The goal was to find, among 11 crystals of two elements, a crystal with a maximum zone-centre phonon frequency without LO shift of 173 cm⁻¹, give or take 20 cm⁻¹. Candidates were calculated one by one with PET-OMAD-S in UPET 0.3.1.

For each candidate, the mean nearest-neighbour distance was known from previous calculations. These values are collected in the following table.

| candidate | structure | mean nearest-neighbour distance (Å) |
|---|---|---|
| TiC | rock salt | 2.147 |
| InPt3 | Cu3Au type | 2.822 |
| MgHg | CsCl type | 2.975 |
| SnSb | P4/mmm | 3.027 |
| IrO2 | rutile | 1.953 |
| Ca2As | I4/mmm | 2.978 |
| Nb3Ag | P2/m | 2.743 |
| AlMo | Cmmm | 2.676 |
| ScPt2 | cubic Laves | 2.775 |
| SrHg | CsCl type | 3.390 |
| Sr2Si | Pnma | 3.168 |

For crystals of two elements, earlier results suggested that a larger mean nearest-neighbour distance usually meant a lower maximum zone-centre phonon frequency without LO shift, so the search followed that lead. The search began with Nb3Ag, which gave 201 cm⁻¹. Since the value was above the target, InPt3 was tried next, with a larger mean nearest-neighbour distance of 2.822 Å. The result was 184 cm⁻¹. This was the crystal in question, since its value lay within the tolerance of the target.